### Exercise: the volume per atom of YGa5Co (P4/mmm) as a function of the biaxial strain in the (001) plane

Problem: at which biaxial strain in the (001) plane does the volume per atom of YGa5Co (P4/mmm) reach 16.788 Å³, within 0.030 Å³? We answer this with PBEsol calculations in VASP 6.6.1. Calculations are available only at the following settings: 0, +0.75, +1.5 and +2.25 %.

A first calculation at 0 % returns 16.593 Å³.

So far the result is too low. We know that stretching a crystal usually gives it more volume. Following that, the next run uses +0.75 % and yields 16.769 Å³.

We have reached the target of 16.788 Å³ within the tolerance, so we stop.